# Biaxial strain in the (111) plane required for a given strain normal to the plane in K2ReBr6 (Fm-3m)

Target: strain normal to the plane of K2ReBr6 (Fm-3m) equal to 0.684 %, within 0.100 %. The biaxial strain in the (111) plane needed is found from MACE-MPA-0 calculations in MACE 0.3.16. Calculations can be carried out at -2, -1, +1 and +2 % and at no other settings.

At +2 %, −1.511 % is obtained. The value so far is too low. Since a crystal that is stretched in a plane usually gets thinner across it, the next setting was taken on the side this indicates: −1 %, which gave 0.676 %. The result lies within the tolerance of the target, so the search was ended after two runs.